Consider 17 crystals that contain titanium. Using PBE in the unnamed code, we calculate the volume per atom candidate by candidate until one reaches 19.47 Å³ within 0.40 Å³. We begin with the mean atomic mass, already known for each candidate and collected in the table.

```
candidate,mean atomic mass (u)
TiWO4 (Cmmm),49
Cs2TiCl6 (Fm-3m),58
Ti3WC4 (R-3m),47
Ca2ZrTiO6 (I4/m),32
Ti6WMoC2N2 (C2),52
TiTaSi4 (C2/m),57
Ti2CdPb (I4/mmm),104
Li2TiAl (Heusler),22
ZrTi2 (I4/mmm),62
Ti2NiIrGe2 (Pmn2_1),82
TiSi8SnC10 (R3m),26
BaHfTiSnO6 (F-43m),58
Ti3TaSi4 (Pmmm),55
TiWSi2 (Pmc2_1),72
TiNb2N3 (C2/c),46
LiTiPbH6 (P4/nmm),30
HfTiTaO6 (Imm2),56
```

Among crystals that contain titanium, earlier results show that a higher mean atomic mass mostly goes with a larger volume per atom. This trend helps us decide which candidate to try next.

For HfTiTaO6, our first candidate, the result is 10.38 Å³. This is too low, so we turn to a crystal with a higher mean atomic mass: Ti2NiIrGe2, whose mean atomic mass is 82 u. It gives 14.86 Å³. The value lies below the target, so the next candidate should have a higher mean atomic mass. We take Ti2CdPb, with 104 u, and obtain 19.81 Å³. With this result the search ends, since the crystal matches the target of 19.47 Å³.